The pressure at which GaBP2 (P-4m2) reaches a target lattice parameter a

The question is which pressure gives GaBP2 (P-4m2) a lattice parameter a of 3.3789 Å, within 0.0080 Å. It is answered by calculations with PBEsol, carried out in ABINIT 10.8.3. Calculations are available only at the following settings: 0, 5, 10, 15 and 20 GPa.

The search begins at 0 GPa, which gives 3.4756 Å. The next run uses 10 GPa and gives 3.3834 Å. This choice follows from the value so far being too high, since pressure usually shortens the lattice parameters. This value is acceptable, being within the tolerance, and the search concludes with two runs in all.